We look for a minimum optical phonon frequency of 35.74 cm⁻¹, within 7.00 cm⁻¹, among 15 crystals of three elements. The minimum optical phonon frequency is calculated with PET-OMAD-S in UPET, one candidate at a time. From earlier calculations, each candidate has a known bulk modulus. The table collects them.

```
candidate          bulk modulus (GPa)
Ti3CN2 (Immm)                   273.7
Zn2SeS (P3m1)                    69.8
LiMg2Pt (Heusler)                71.7
InPt2Sb (Pmn2_1)                133.0
NaSbN2 (R-3m)                   104.5
YGaN2 (P-4m2)                   135.9
AlMoN2 (P4/mmm)                 312.9
RbInTe2 (I4/mcm)                 14.1
Ag3PdSn4 (P2/m)                  74.7
Ti3Al4Pt (Pm)                   124.3
BaMgGa3 (I-4m2)                  42.2
MoSiGe (I4mm)                   185.8
AuPd2Te6 (P-31m)                 73.2
LuRh3B (Pm-3m)                  187.4
PtBiSe (P2_13)                  100.5
```

Earlier results for crystals of three elements show that those with a higher bulk modulus mostly have a higher minimum optical phonon frequency. We use this to guide the choice. Our first calculation is for AuPd2Te6. It gives 44.42 cm⁻¹. That is too high. So next we pick a crystal with a lower bulk modulus: LiMg2Pt, at 71.7 GPa. It gives 157.66 cm⁻¹. For LiMg2Pt, the value went the wrong way. The rule of thumb did not hold here. The bulk modulus is only part of the story, so we continue. We are above the target. So we look for a lower bulk modulus. RbInTe2, at 14.1 GPa, gives 33.64 cm⁻¹. So the search ends here, after three runs. This is the crystal we wanted.